Calculations with PET-OMAD-S in UPET 0.3.1 are used to identify which of 12 crystals that contain tellurium has a longitudinal speed of sound of 3.45 km/s, within 0.05 km/s. The candidates are treated one at a time. Prior to the search, the mean atomic mass of each candidate is known. These values are given below.

```
candidate,mean atomic mass (u)
LiGaTe2 (R-3m),82.97
Mg4TeSe2S (Cm),51.85
In2Te5 (I4/m),123.95
Zn4Te3O (P-43m),82.54
TaNbTe8 (P422),129.47
Ge8TeSe7 (C2/m),78.84
ZnCd4HgTe6 (Pm),123.43
MgZnTe2 (P3m1),86.22
Zn2HgTeSe2 (P3m1),102.82
MgCdTe2 (P-4m2),97.98
Mg3CdTe4 (Pm),86.97
NaMg2AlTe4 (I-42m),76.12
```

Among crystals that contain tellurium, a higher mean atomic mass has mostly gone with a lower longitudinal speed of sound in earlier results, and the search makes use of this.

The first candidate is Ge8TeSe7, whose longitudinal speed of sound comes out as 4.18 km/s. As the value exceeds the target, the next candidate is chosen with a higher mean atomic mass. This is ZnCd4HgTe6 (123.43 u), which yields 3.12 km/s. A straight line through the last two results puts the target at a mean atomic mass of about 109.55 u. Of those left, Zn2HgTeSe2 comes nearest (102.82 u), and it gives 3.49 km/s. This crystal is the one looked for, and no further candidates need to be examined.